Screening films with (111) faces by ionisation energy

The aim is to identify, among 14 films with (111) faces, a crystal with an ionisation energy of 4.861 eV within 0.200 eV, calculating the ionisation energy of one candidate after another with PBE in Quantum ESPRESSO.

The following table gives, for each candidate, the band gap obtained in earlier calculations.

| candidate | crystal structure | film | band gap (eV) |
|---|---|---|---|
| Si4F(111) | – | 13 Å, H-capped, F at the surface | 0.85 |
| Sr3H4Cl2(111) | – | 10 Å, Cl at the surface | 2.14 |
| Cd3Cl2F4(111) | – | 10 Å, Cl at the surface | 2.83 |
| Si(111) | diamond | 6.3 Å, H-capped | 1.43 |
| BaCl2(111) | fluorite | 17.1 Å | 5.34 |
| MgTe2(111) | Pa-3 | 12.3 Å | 0.72 |
| Ag2O(111) | Pn-3m | 11.1 Å | 0.35 |
| RbKS(111) | – | 9 Å, K at the surface | 1.88 |
| CaF2(111) | fluorite | 12.5 Å | 6.64 |
| SrH2(111) | fluorite | 16.9 Å | 1.29 |
| Cd3H2F4(111) | – | 10 Å, H at the surface | 2.18 |
| C(111) | diamond | 18.6 Å, H-capped | 2.59 |
| Cd3Br2F4(111) | – | 10 Å, Br at the surface | 2.02 |
| CdF2(111) | fluorite | 12.7 Å | 3.01 |

Earlier results for films with (111) faces point to a tendency for the ionisation energy to be higher when the band gap is larger, and the search makes use of this.

The crystal Cd3H2F4(111) comes first, and its ionisation energy turns out to be 5.594 eV. That is too high, so a crystal with a smaller band gap is chosen next: Si(111), whose band gap is 1.43 eV. It gives 4.941 eV. The crystal Si(111) meets the target with 4.941 eV, after two runs.